Question: which of 8 crystals of space group P4/mmm that contain lead has a Young's modulus of 56.9 GPa, within 7.0 GPa? We calculate the Young's modulus with PBE in CP2K 2026.2, one candidate at a time. From earlier calculations, the formation energy of each candidate is already known:

| candidate | formation energy (eV/atom) |
|---|---|
| ZrPbSeO2 | -1.85 |
| BaPbO2 | -1.74 |
| Li2InPb | -0.27 |
| ZrHfPb2O6 | -2.53 |
| LaSn2Pb | -0.49 |
| Sr2TiPbO6 | -2.31 |
| Li2AlPb | -0.13 |
| ZrTiPb2O6 | -2.36 |

For crystals of space group P4/mmm that contain lead, earlier results point one way: a higher formation energy mostly comes with a lower Young's modulus. The choice of candidate follows this.

Li2InPb first. Its Young's modulus is 38.5 GPa.

Since that is too low, we pick a crystal with a lower formation energy, namely LaSn2Pb at -0.49 eV/atom. It gives 56.8 GPa.

That fits, so the search stops with this crystal after two runs.